Search for the biaxial strain in the (001) plane at which CaCdO2 (P4/mmm) reaches a target minimum optical phonon frequency

The target is a minimum optical phonon frequency of 116.17 cm⁻¹ for CaCdO2 (P4/mmm), with an accepted deviation of 0.60 cm⁻¹. The required biaxial strain in the (001) plane is found from a series of PET-OMAD-S calculations in UPET 0.3.1. Runs are possible at the following settings only: 0, +1.2, +2.4 and +3.6 %.

The first run is made at 0 % and gives 126.93 cm⁻¹. Because the first run was placed at the end of the available range and its value was too high, the search is restricted to the settings on one side. The next run uses +2.4 %, and 124.00 cm⁻¹ is obtained.

The last step went in the right direction but not far enough, so the next run is made further on, at +3.6 %. It gives 115.88 cm⁻¹. With this result inside the tolerance, the search is complete after three runs. An exact value of 116.17 cm⁻¹ is expected at roughly +3.56 %, as estimated by interpolation between runs.